Our task is to find, among 15 crystals that contain strontium, a crystal whose refractive index is 1.81, within 0.02. We use PBE in Quantum ESPRESSO 7.5 and calculate one candidate after another.

The table below lists the minimum direct gap for each candidate, taken from earlier calculations.

```
candidate	structure	minimum direct gap (eV)
Sr3CdF8	Pm-3m	4.9
SrO	rock salt	3.4
SrCN2	R-3m	4.2
SrH2	fluorite	2.9
KSrCO3F	P-6m2	4.1
SrF2	fluorite	6.9
SrTiO3	P4mm	2.4
SrF2	Pnma	7.0
SrHCl	P4/nmm	4.0
SrCl2	fluorite	5.5
BaSrCl4	P4/mmm	5.1
SrCaF4	P4/mmm	6.8
Sr3PbF8	Pm-3m	5.7
SrBr2	fluorite	4.5
SrHfO3	I4/mcm	4.3
```

Earlier results for crystals that contain strontium show that those with a larger minimum direct gap mostly have a lower refractive index. We use this to guide our choice.

The first candidate is SrCl2, which gives 1.70. Since the result is too low, the next candidate should have a smaller minimum direct gap. We take Sr3CdF8 (4.9 eV) and get 1.54. The value for Sr3CdF8 went the wrong way, even though its minimum direct gap suggested otherwise. So the minimum direct gap is not all that counts, and we continue. Since the result is too low, the next candidate should have a smaller minimum direct gap. We take SrO (3.4 eV) and get 1.94. A linear estimate based on the last two results points to a minimum direct gap of about 3.9 eV. We pick SrHCl, whose minimum direct gap of 4.0 eV is nearest among the remaining crystals, and get 1.87. A straight line through the last two results puts the target at a minimum direct gap of about 4.5 eV. Of the crystals left, SrBr2 comes nearest, with 4.5 eV, and it gives 1.81. This crystal matches the target of 1.81, so we are done after five runs.